**The thickness of a film with (11-20) faces at which AlInAs2 (P3m1) reaches the wanted ionisation energy**

Our aim was to tune the thickness of a film with (11-20) faces until the ionisation energy of AlInAs2 (P3m1) came within 0.02 eV of 6.20 eV. All runs were done in VASP with HLE16. All crystal structures come from an earlier relaxation with HSE06. The calculations could be done at 4.1, 8.3, 12.4 and 16.6 Å only.

The run at 4.1 Å comes out at 6.67 eV. The value from the first run, at the extreme setting, was too high. With only one direction left to go, we moved on to 12.4 Å. This run gave 6.29 eV. The direction was right but the step too short. At 16.6 Å, further along, the result is 6.19 eV. This meets the target of 6.20 eV within the tolerance, which ends the search.